Task for BaZrO3 (I4/mcm): tune the share of Ba replaced by Ca until the band gap hits 4.24 eV, within 0.02 eV. All runs use r2SCAN in GPAW. The setup allows runs at 0, 25, 50, 75 and 100 % and at no other settings.

First run at 25 %: 3.96 eV. The result lies below the target. To find out which way to go, we run at 50 % and get 4.25 eV. That is within the tolerance. The search takes two runs in total. For exactly 4.24 eV, interpolation between runs suggests about 49.1 %.